There are 8 candidates, all crystals that contain bismuth. The goal is an effective electron mass of 1.67 mₑ, with a tolerance of 0.01 mₑ. Calculations use PBE in VASP 6.6.1, one crystal at a time. The band gap of every candidate is known from earlier calculations. It is listed below.

| candidate | structure | band gap (eV) |
|---|---|---|
| LiBeBi | P4/nmm | 0.4 |
| LaGa2BiO6 | P-3m1 | 2.2 |
| Li2BiSbO6 | R3 | 1.6 |
| BaCaYBiO6 | F-43m | 2.1 |
| LiZrHfBiO6 | I-4 | 2.3 |
| NaBiO2 | R-3m | 1.0 |
| YPb2BiO6 | Fm-3m | 1.9 |
| Sc2AlBiO6 | R-3 | 2.9 |

For crystals that contain bismuth, band gap and effective electron mass tend to rise together. Earlier results show a larger band gap mostly paired with a larger effective electron mass. This steers the choice. The search starts with BaCaYBiO6. The result is 0.38 mₑ. The result falls short of the target. So the search moves to a larger band gap, picking LiZrHfBiO6 (2.3 eV). The result is 0.49 mₑ. Too low. Sc2AlBiO6, with a larger band gap of 2.9 eV, comes next. It yields 1.67 mₑ. This is the crystal sought. The search ends.